## Search among crystals of space group Pm-3m that contain fluorine for a chosen band gap

The target is a band gap of 3.49 eV, with a tolerance of 0.09 eV. The candidates are 13 crystals of space group Pm-3m that contain fluorine. The band gap comes from PBEsol calculations in VASP 6.6.1, one crystal at a time. For each candidate, the formation energy is known from earlier calculations. The values follow.

```
candidate  formation energy (eV/atom)
Cs3LiF4                         -2.48
K4H3F                           -0.84
Rb4I3F                          -1.76
Rb4Br3F                         -1.97
Ca3PbF8                         -3.55
Sn3PbF8                         -2.24
Na4IF3                          -2.04
CsRb3F4                         -2.67
Ca3CdF8                         -3.52
Cs3KF4                          -2.65
HgPb3F8                         -2.13
BaSr3F8                         -3.94
Cd3PbF8                         -2.21
```

Earlier data on crystals of space group Pm-3m that contain fluorine link the formation energy to the band gap. A higher formation energy there mostly means a smaller band gap. This directs the search.

The first run is for BaSr3F8. Its band gap is 6.54 eV.

Above the target. The search turns to Rb4I3F, whose formation energy is -1.76 eV/atom, a higher value. Its result is 3.52 eV.

The crystal meets the target. No further candidates are needed.